Calculations with CHGNet 0.3.0 in the chgnet package are used to find the biaxial strain in its plane at which the film height of Ga2SeS (single layer) equals 4.685 Å to within 0.010 Å. The available settings are limited to 0, +1, +2 and +4 %, and no runs are possible in between.

Run 1 at +1 %: 4.664 Å.

This is too low, and the direction is not yet known. A second run at 0 % gives 4.714 Å. Between 0 % and +1 % there is no further setting to try, and the target of 4.685 Å sits between their results without either being close enough. The nearest value is 4.664 Å, from +1 %. Interpolation between the two points puts the target at about +0.6 %.